### A wanted minimum direct gap among crystals that contain tellurium

The search is among 11 crystals that contain tellurium. The target is a minimum direct gap of 2.52 eV, within 0.10 eV. Calculations are made singly, with r2SCAN+D3(BJ)-ATM+SOC in the unnamed plane-wave code. The mean atomic mass is already known for each candidate. It is listed below.

| candidate | mean atomic mass (u) |
|---|---|
| MoTeS (P6_3mc) | 85.20 |
| Li2ZrTeO6 (R3) | 32.87 |
| ZnTe (zinc blende) | 96.49 |
| Ga4Te2SeS (P3m1) | 80.64 |
| Al4Te2SeS (P3m1) | 59.27 |
| In4Te2SeS (P3m1) | 103.19 |
| Zn5CdTe6 (P31m) | 100.41 |
| Be5CdTe6 (P31m) | 76.92 |
| MgHgTe2 (R3m) | 120.02 |
| HgZnTe2 (R3m) | 130.29 |
| TeH4CN2 (Pnma) | 21.46 |

For crystals that contain tellurium, earlier results indicate that a higher mean atomic mass mostly goes with a smaller minimum direct gap. The candidates are chosen with this in mind. For Ga4Te2SeS, taken first, a minimum direct gap of 0.36 eV is found. Too low a value is found. Next comes TeH4CN2, whose mean atomic mass is lower, at 21.46 u. The result is 2.89 eV. The target is placed at a mean atomic mass of about 30.11 u by a straight line. The nearest candidate left is Li2ZrTeO6, with 32.87 u. It gives 4.14 eV. The rule of thumb fails for Li2ZrTeO6. Its result lies further from the target. The mean atomic mass alone is not enough. The search proceeds. We are too high, which points to a crystal with a higher mean atomic mass. With 76.92 u, Be5CdTe6 fits, and it gives 2.46 eV. This crystal is accordingly the one looked for, and no further crystals are examined.